The task is to find, among 11 crystals that contain scandium, a crystal with a volume per atom of 25.22 Å³, to within 0.60 Å³, calculating one candidate at a time with PBE in CP2K 2026.2. To guide the choice, this is the mean atomic mass of every candidate, already known:

| candidate | structure | mean atomic mass (u) |
|---|---|---|
| Sc6TaNbO14 | C2 | 34.89 |
| LaScSi | I4/mmm | 70.65 |
| Sc2ZrAs2S2 | Pmmm | 56.44 |
| Sc4InN5 | Immm | 36.47 |
| LaSc2FeO6 | R3 | 38.07 |
| Sc3CdAg2Sn3 | Amm2 | 91.02 |
| LiSc3 | Cu3Au type | 35.45 |
| Sc2GeTe2Se2 | Imm2 | 82.24 |
| LuScInN3 | Imm2 | 62.79 |
| ScTe | NiAs type | 86.28 |
| Sc2O3 | P-42_1c | 27.58 |

For crystals that contain scandium, earlier results show that the mean atomic mass and the volume per atom mostly rise together, with a higher mean atomic mass going along with a larger volume per atom, and that guides the search.

Our first pick is Sc2GeTe2Se2. It comes out at 27.02 Å³.

The value lies above the target. A crystal with a lower mean atomic mass should help, so LaScSi (70.65 u) is next, giving 25.59 Å³.

With that result, close to 25.22 Å³, this crystal is the one the search was looking for.